This entry determines the strain along [010] under uniaxial stress at which the mean nearest-neighbour distance of Al4AsP3 (Cm) reaches 2.3726 Å, within 0.0006 Å, using MACE-MPA-0 calculations in MACE. Of all possible settings, only -3.6, -2.4, -1.2 and 0 % are covered by calculations.

At 0 %, the starting point, the result is 2.3845 Å. It is known that stretching a crystal usually moves its atoms apart. With the current value too high, the next run uses −1.2 % and yields 2.3819 Å.

The direction was right but the step too small. At −2.4 %, further on, the result is 2.3772 Å. Drawing a straight line through the two latest results puts the target near −3.6 %. At −3.6 %, the nearest setting, the result is 2.3722 Å. That result meets the target of 2.3726 Å within the tolerance, so no further runs are needed.

For reference, the runs appear here in the order in which they were made.

```
strain (%)	mean nearest-neighbour distance (Å)
0	2.3845
-1.2	2.3819
-2.4	2.3772
-3.6	2.3722
```